Question: at which biaxial strain in the (001) plane does the minimum direct gap of V2Cd2O7 (C2/m) reach 4.006 eV, within 0.010 eV? Calculations with HSE06 in VASP answer it. Before these calculations, the crystal structures had been relaxed with r2SCAN. We can run at -3.6, -2.4, -1.2 and 0 % only.

A first run at −3.6 % yields 3.903 eV. The opening run took the outermost setting and fell short of the target. This leaves a single direction open. Moving to −1.2 % gives 4.099 eV. From the last two runs, a straight line points to about −2.3 %. Running at the nearest setting, −2.4 %, gives 4.005 eV. The result is within tolerance, which ends the search after three runs.

All runs described above, in the order they were made:

| strain (%) | minimum direct gap (eV) |
|---|---|
| −3.6 | 3.903 |
| −1.2 | 4.099 |
| −2.4 | 4.005 |